The aim is to find the pressure at which NaInO2 (R-3m) has a volume per atom of 11.0 Å³, to within 0.1 Å³. The runs use PBE in Quantum ESPRESSO. The settings available for the runs are 0, 5, 10 and 20 GPa, and no others.

We start at 0 GPa and get 12.9 Å³. Because pressure lowers the volume per atom and the current value is too high, the next setting to try is 10 GPa. This yields 11.8 Å³. The linear estimate from the last two runs puts the target near 17.3 GPa. We run at 20 GPa, the closest setting available, and get 11.0 Å³. This is within the tolerance, so the search ends here.